I look for the strain along [111] under uniaxial stress at which the volume per atom of ZnIn2O4 (spinel) comes to 13.18 Å³, within 0.01 Å³, using CHGNet 0.3.0 in the chgnet package. I could only run the calculations at -1, 0, +1 and +2 %.

I start at -1 %, which gives 13.15 Å³. The value so far is too low. Since stretching a crystal usually gives it more volume, I moved to 0 %, which gave 13.19 Å³. This is within the tolerance, so I stopped after two runs.